Among 11 crystals of space group P-3m1, one with a density of 18.0 g/cm³, within 0.4 g/cm³, is wanted. Calculations with PBE in VASP treat one candidate at a time.

The table below lists the mean atomic masses of the candidates, which are already known.

```
candidate     mean atomic mass (u)
Ca2NCl                          32
PdPt2                          166
HfMoN2                          76
Cs4TaBiF12                      64
Hf2TaC3                         96
LaLuSc2O6                       50
TaSn                           150
Au3Bi2PS6                      103
Fe3Co4Ni2Si3                    50
TiCrAlC                         35
Rb3I2Br                         98
```

Earlier work on crystals of space group P-3m1 shows a common tendency. Those with the higher mean atomic mass mostly also have the higher density. The next candidate is chosen with this in mind.

A first calculation for TaSn gives a density of 10.0 g/cm³. This is too low, so a crystal with a higher mean atomic mass comes next. It is PdPt2, with a mean atomic mass of 166 u, and it gives 17.8 g/cm³. With this result the target is met within the tolerance. This crystal is the answer, and the search took two runs.